Screening crystals of three elements for one particular bulk modulus

Which of 11 crystals of three elements has a bulk modulus of 136.3 GPa, within 6.0 GPa? The bulk modulus is calculated with PBEsol in the unnamed plane-wave code, one candidate at a time. For each candidate, the volume per atom comes from earlier calculations. They are listed below.

| candidate | volume per atom (Å³) |
|---|---|
| Mo3As2P (P-62c) | 15.251 |
| HfMoSi (Ima2) | 16.026 |
| LiAg2Sn (Pm-3m) | 17.600 |
| Al2AsP (R-3m) | 16.974 |
| GaAl3As4 (Pm-3m) | 18.227 |
| NbWMo2 (Heusler) | 15.866 |
| LaPd2Si3 (P6/mmm) | 16.902 |
| PtSnSe4 (Imma) | 25.006 |
| NbCu2Ir (P4/mmm) | 13.707 |
| Ag2SiO3 (Pmmn) | 12.604 |
| Ti3SeS2 (Cm) | 15.038 |

In earlier results for crystals of three elements, those with a larger volume per atom mostly had a lower bulk modulus. This rule shapes which candidate comes next. We start with Al2AsP. The calculation gives 98.6 GPa. That is too low, so the next candidate should have a smaller volume per atom. The choice is Ti3SeS2, whose volume per atom is 15.038 Å³. It gives 146.7 GPa. Following a straight line through the last two points leads to a volume per atom of about 15.457 Å³. Among the remaining crystals, Mo3As2P is closest, at 15.251 Å³. It yields 213.0 GPa. With Mo3As2P, the value went the wrong way. The volume per atom clearly does not tell the whole story. We continue. Since the result is too high, I moved to LaPd2Si3, whose volume per atom is larger at 16.902 Å³. The result is 132.8 GPa. This crystal is the one the search was looking for.